## Target Debye temperature within crystals of space group I4_1/amd

Looking for a Debye temperature of 573.2 K within 10.0 K among 11 crystals of space group I4_1/amd, calculating one candidate at a time with MACE-MPA-0 in MACE 0.3.16.

Each candidate's volume per atom is known from previous calculations and listed below.

```
candidate  volume per atom (Å³)
ZrO2                      14.99
SnO2                      14.12
TiO2                      11.81
CsReS4                    34.48
ScAsO4                    12.12
HfSiO4                    11.00
Si                        15.18
HfO2                      14.25
LaNO4                     12.69
SrLi4N2                   13.92
NaLuO2                    13.00
```

Earlier work on crystals of space group I4_1/amd suggests a rule of thumb: where the volume per atom is larger, the Debye temperature is mostly lower. We follow it here.

First candidate: CsReS4, with a Debye temperature of 117.6 K.

That falls short. Trying a smaller volume per atom with SrLi4N2 (13.92 Å³) gives 444.1 K.

Too low, so we chose HfSiO4, with a smaller volume per atom of 11.00 Å³. It gives 587.6 K.

Going by a linear estimate, the target sits at a volume per atom of about 11.29 Å³. We ran TiO2 (11.81 Å³), the closest left, and got 567.5 K.

So this crystal is the one the search was after. Done after four runs.